I wanted one of 17 crystals of four elements with a mean nearest-neighbour distance of 2.07 Å, within 0.03 Å. The candidates were calculated one by one with PBE in VASP.

Here are the candidates with their known mean atomic mass:

```
candidate,structure,mean atomic mass (u)
AlGaBP3,Imm2,33
ZrHf2Ti3H6,Pm,50
Cd2SiSnO6,R3,47
AlCoCuIr,F-43m,85
ZrTi2Nb2N5,Cm,44
Tl9SbAs2S9,P3m1,114
Rb2InAgCl6,Fm-3m,61
FeRe2SnC,P4/mmm,112
Nb7WCN5,Amm2,65
Sr2LaBiO6,P4/mmm,62
NbVCrN3,P-62c,40
BaCaMn2O6,P4/mmm,38
Rb2Ge2H5Br,P4/mmm,40
YSc3Al2N6,Cm,30
SrTi2SnO6,Fm-3m,40
Ni2CuTeO6,R3,40
MgGaAgPt,F-43m,99
```

Among crystals of four elements, the earlier data show mean atomic mass and mean nearest-neighbour distance mostly rising together: a higher mean atomic mass usually means a larger mean nearest-neighbour distance. The choice of candidates follows that.

The first candidate is Tl9SbAs2S9, and its mean nearest-neighbour distance comes out at 2.65 Å.

Since the result is above the target, I picked a crystal with a lower mean atomic mass, Rb2InAgCl6 with 61 u, and got 2.81 Å.

Rb2InAgCl6 went in the opposite direction to what the mean atomic mass suggested, so the mean atomic mass is only a rough guide. Since the result is above the target, I picked a crystal with a lower mean atomic mass, YSc3Al2N6 with 30 u, and got 2.06 Å.

This crystal fits 2.07 Å, which means the search is over after three runs.